# The volume per atom at which Pb (Pm-3m) reaches a target pressure

The question was at which volume per atom the pressure of Pb (Pm-3m) comes to 0.0 GPa, within 0.5 GPa. We answered it with revPBE calculations in the unnamed plane-wave code. No setting other than 31.189, 32.607, 34.025, 36.86, 38.278 and 39.695 Å³ is accessible to the calculations.

The initial run at 31.189 Å³ resulted in 5.7 GPa. So far the result is too high. It is known that a smaller volume means a higher pressure. The search therefore moves to 32.607 Å³. There the value is 3.4 GPa. The last two runs define a straight line that meets the target at roughly 34.7 Å³. The nearest setting we could use was 34.025 Å³, and it gave 1.5 GPa. Since the last step moved toward the target without reaching it, we went on to 36.86 Å³. This gave −1.1 GPa. The search ends without a suitable setting. The neighbouring settings 34.025 Å³ and 36.86 Å³ bracket the target of 0.0 GPa. Both results lie outside the tolerance. The nearer result is −1.1 GPa, obtained at 36.86 Å³. Linear interpolation places the target at about 35.7 Å³.